### Adjusting share of Hf replaced by Zr to reach a chosen lattice parameter b in Hf4CN3 (Cmmm)

This search looks for the share of Hf replaced by Zr at which Hf4CN3 (Cmmm) reaches a lattice parameter b of 9.209 Å, within 0.006 Å. I ran the calculations with r2SCAN in the unnamed plane-wave code. I can only run calculations at the following settings: 0, 25, 50, 75 and 100 %.

I began with a run at 25 %, which gave 9.143 Å. With the value too low and only one run done, I chose 50 % as a probe. It gave 9.175 Å.

The linear estimate from the two latest runs is 77 %. Taking the nearest setting, 75 %, I obtained 9.205 Å. The result lies within the tolerance of the target, so no further runs are needed.